At what biaxial strain in the (0001) plane does the density of SiSn3Se8 (P-3m1) reach 5.794 g/cm³ within 0.006 g/cm³? Runs with PET-MAD-S 1.6+D3(BJ) in UPET 0.3.1 settle this. Calculations are available only at -2.25, -1.5, -0.75 and 0 %, so the answer must be chosen from these settings.

At 0 %, the starting point, the result is 5.665 g/cm³. It is known that stretching a crystal usually lowers its density. The present value is too low, so the search moves to −0.75 % and obtains 5.699 g/cm³.

A linear estimate from the last two results puts the target at about −2.85 %, so the run is made at −2.25 %, the closest setting available, and gives 5.791 g/cm³. With this result inside the tolerance, the search stops.